We searched 14 sheets that contain germanium for a minimum direct gap of 1.115 eV within 0.050 eV, calculating one candidate at a time with PBE+D3(BJ) in VASP. From earlier calculations, the candidates have the following mean nearest-neighbour distances:

| candidate | form | mean nearest-neighbour distance (Å) |
|---|---|---|
| GeSnSe4 | 3 layers | 2.61 |
| Ge2CO2 | 5 layers | 1.85 |
| LaLuGeI2 | single layer | 3.03 |
| LaYGeI2 | single layer | 3.06 |
| CdGeCl6 | 2 layers | 2.37 |
| GaGeTe | single layer | 2.52 |
| GeSeS | single layer | 2.48 |
| GeSnS4 | 3 layers | 2.46 |
| GeSn2Se4S2 | 2 layers | 2.58 |
| Zn2GeP2Cl2 | single layer | 2.28 |
| CdGeBr6 | 3 layers | 2.55 |
| GeSn3Se4S4 | 2 layers | 2.56 |
| GeSn3Se7S | single layer | 2.63 |
| GeSnSe2S2 | 3 layers | 2.53 |

Earlier results show that, for sheets that contain germanium, the minimum direct gap is mostly smaller when the mean nearest-neighbour distance is larger. This guides which candidate comes next.

Starting with LaYGeI2, the minimum direct gap comes out as 0.437 eV.

Too low. Next is GeSn3Se7S, with the smaller mean nearest-neighbour distance of 2.63 Å, giving 0.545 eV.

Below the target, hence Zn2GeP2Cl2 next, whose mean nearest-neighbour distance of 2.28 Å is smaller. Result: 1.151 eV.

This lies close enough to the target of 1.115 eV, which makes this crystal the answer.